Using PBEsol in VASP, we search for the pressure that gives Al (fcc) an elastic constant C12 of 64.0 GPa, within a tolerance of 2.0 GPa. Only the settings 0, 2.5, 5 and 10 GPa can actually be computed here.

At 5 GPa, the first result is 79.7 GPa. This lies above the target. To see which way the value moves, we run at 2.5 GPa as well and get 71.6 GPa. Drawing a straight line through the last two results, we expect the target at about 0.2 GPa. At 0 GPa, the nearest setting we can use, the result is 63.2 GPa. This lands close enough to 64.0 GPa, and we stop.